Search over number of layers for a wanted minimum direct gap of PbI2 (P6_3mc)

Calculations with r2SCAN+D3(BJ) in VASP determine the number of layers that brings the minimum direct gap of PbI2 (P6_3mc) to 3.292 eV within 0.030 eV. Runs are possible only at 1, 2, 3 and 4 layers.

The first run, at 3 layers, gives 2.774 eV. Too low. One run does not show which way to go, so a second run at 2 layers: 2.903 eV. The step helped but not enough. Continuing to 1 layer gives 3.310 eV. That matches 3.292 eV within tolerance, and the search stops here, after three runs.